**Which of the nitrogen-doped crystals that contain oxygen has the wanted maximum gap near the Fermi level**

This search looks among 11 nitrogen-doped crystals that contain oxygen for a maximum gap near the Fermi level of 1.17 eV, within 0.09 eV, calculating one candidate at a time with r2SCAN in VASP 6.6.1. Values of the change in volume per atom from earlier calculations are collected below for all candidates.

| candidate | crystal structure | defect | change in volume (%) |
|---|---|---|---|
| Mg5ZnO6 | C2/m | N-doped, cell of 24 atoms | 0.8 |
| Na2Zn2O3 | P4_32_12 | N-doped, cell of 28 atoms | 0.6 |
| ZrHfTi2O8 | Pm | N-doped, cell of 24 atoms | 1.1 |
| LiGaO2 | R-3m | N-doped, cell of 28 atoms | 0.9 |
| ScZnGaO4 | R3m | N-doped, cell of 28 atoms | 0.6 |
| Al2SiO5 | Pnma | N-doped, cell of 32 atoms | 1.1 |
| AlInO3 | P6_3/mmc | N-doped, cell of 30 atoms | 0.6 |
| Cs3TaO8 | I-42m | N-doped, cell of 24 atoms | 0.8 |
| Li3ClO | Pm-3m | N-doped, cell of 40 atoms | 1.8 |
| ZrO2 | P4_2/nmc | N-doped, cell of 24 atoms | 0.8 |
| Zn2Sn3O8 | P6_3mc | N-doped, cell of 26 atoms | 0.3 |

The choice is guided by earlier results for nitrogen-doped crystals that contain oxygen: those with a larger change in volume per atom mostly have a larger maximum gap near the Fermi level. The first candidate is N-doped Mg5ZnO6, with a maximum gap near the Fermi level of 3.08 eV. N-doped Zn2Sn3O8 follows, as its change in volume per atom of 0.3 % is smaller and the last result was too high. The result is 1.13 eV. With the target of 1.17 eV met within the tolerance, this crystal is the one that was looked for.